We search 11 crystals of space group P-6m2 for a Fermi velocity of 10.5 ×10⁵ m/s, within 0.3 ×10⁵ m/s. Each candidate needs its own calculation. These use LDA in GPAW. Before these calculations, all structures were relaxed with PBE.

Each candidate comes with a known mean atomic mass. Here are the values.

<table>
<tr><th>candidate</th><th>mean atomic mass (u)</th></tr>
<tr><td>InAgAu2</td><td>154.16</td></tr>
<tr><td>VMoN2</td><td>43.73</td></tr>
<tr><td>Co2CuRu</td><td>70.62</td></tr>
<tr><td>Mn2TeSe</td><td>79.11</td></tr>
<tr><td>AlCo2Cu</td><td>52.10</td></tr>
<tr><td>InAg3</td><td>109.61</td></tr>
<tr><td>NbMoN2</td><td>54.22</td></tr>
<tr><td>AlIn3</td><td>92.86</td></tr>
<tr><td>TaPbSe2</td><td>136.52</td></tr>
<tr><td>GaIr2Sb</td><td>143.98</td></tr>
<tr><td>TaWN2</td><td>98.20</td></tr>
</table>

Earlier results for crystals of space group P-6m2 show a trend. Those with a higher mean atomic mass mostly have a higher Fermi velocity. We use this to choose the next candidate. First comes GaIr2Sb. The calculated Fermi velocity is 7.2 ×10⁵ m/s. The result is below the target. The next candidate should have a higher mean atomic mass. We take InAgAu2, whose mean atomic mass is 154.16 u. It gives 10.4 ×10⁵ m/s. This crystal meets the tolerance. The search ends after two runs.